We want the thickness of a film with (110) faces at which ZnSe (zinc blende) has a band gap of 1.548 eV, give or take 0.020 eV. I used PBEsol in VASP to find it. I can only run it at 6, 10, 13.9 and 17.9 Å.

I started at 10 Å. That gives 1.786 eV. That is too high. One run doesn't show which way to go, so I made a second one at 6 Å. It gives 1.918 eV.

The result moved away from the target. The next run, at 13.9 Å on the other side, gives 1.650 eV. The change went the right way but fell short. Going on to 17.9 Å gives 1.562 eV. This one is within the tolerance. The search is finished.